## What pressure brings the lattice parameter a of Sb2Te2S (Cm) to a target value

Here the goal is a lattice parameter a of 14.64 Å for Sb2Te2S (Cm), within 0.03 Å, and the setting to vary is pressure. All runs use rev-vdW-DF2 in VASP. Runs were only possible at 0, 1.5, 3, 4.5 and 6 GPa, so the answer is limited to those points.

At 0 GPa, the first calculation comes out at 15.05 Å. So far the result is too high, and pressure usually shortens the lattice parameters. That points to 1.5 GPa, and running it gave 14.85 Å. Linearly, the last two runs point to about 3.1 GPa. I used 3 GPa, the nearest setting, and got 14.69 Å. That moved the right way but not far enough, so the next run is at 6 GPa, further on. It gives 14.43 Å. Between 3 GPa and 6 GPa the target is crossed, so 4.5 GPa comes next. That gives 14.55 Å. Neither 3 GPa nor 4.5 GPa gets within tolerance, although 14.64 Å lies between their results and no setting sits between them. Best of the two is 3 GPa with 14.69 Å. Linear interpolation suggests the target corresponds to about 3.5 GPa.

Here are all the runs described above, in the order I made them:

| pressure (GPa) | a (Å) |
|---|---|
| 0 | 15.05 |
| 1.5 | 14.85 |
| 3 | 14.69 |
| 6 | 14.43 |
| 4.5 | 14.55 |